The aim is to find, among 12 crystals that contain nitrogen, one with a minimum direct gap of 3.64 eV within 0.10 eV. Candidates are calculated one by one using PBEsol+D3(BJ) in GPAW. Structural relaxation was carried out separately, using PBE, before the properties were calculated. The table below gives the known mean atomic mass of every candidate.

| candidate | mean atomic mass (u) |
|---|---|
| Ge3N4 (I-43d) | 39.1 |
| SiGeC4N8 (P-43m) | 18.6 |
| Si2GeN4 (P2_1/m) | 26.4 |
| AlN (wurtzite) | 20.5 |
| AlGa2BN4 (Pm) | 29.2 |
| Sn3N4 (Fd-3m) | 58.9 |
| GaAlN2 (Cm) | 31.2 |
| ZnAl6SiN8 (Pm) | 23.0 |
| Si3N4 (P6_3/m) | 20.0 |
| ZnAl6SnN8 (Pm) | 28.6 |
| GaInN2 (Pna2_1) | 53.1 |
| AlGa5N6 (Cm) | 38.3 |

Among crystals that contain nitrogen, a higher mean atomic mass has mostly gone with a smaller minimum direct gap in earlier results. The search uses this to decide which candidate to try.

1. For the first candidate, ZnAl6SnN8, the result is 2.20 eV.
2. The result lies below the target. We therefore move to a lower mean atomic mass and try SiGeC4N8 (18.6 u), which gives 4.37 eV.
3. A linear estimate from the last two results suggests a mean atomic mass of roughly 22.0 u. The nearest remaining candidate is ZnAl6SiN8, at 23.0 u, which yields 3.75 eV.
4. A straight line through the last two results puts the target at a mean atomic mass of about 23.8 u. Of the remaining candidates, Si2GeN4 comes closest (26.4 u), and it gives 3.60 eV.

That matches the target within the tolerance, and the search stops.